We determine, with PBEsol calculations in VASP 6.6.1, the pressure that brings the density of ZnGeN2 (R3m) to 6.19 g/cm³ within 0.02 g/cm³. The available settings are limited to 0, 2.5, 5, 7.5 and 10 GPa.

We start at 0 GPa, which gives 5.98 g/cm³.

So far the value is too low. The next setting, 5 GPa, is chosen on the side indicated by the fact that pressure raises the density, and it gives 6.16 g/cm³.

Moving further in the same direction, to 7.5 GPa, gives 6.24 g/cm³.

The search ends without a match. Settings 5 GPa and 7.5 GPa are neighbours and bracket 6.19 g/cm³, yet both results fall outside the tolerance. The nearest result is 6.16 g/cm³, from 5 GPa, and a straight line between the two gives the target at roughly 5.9 GPa.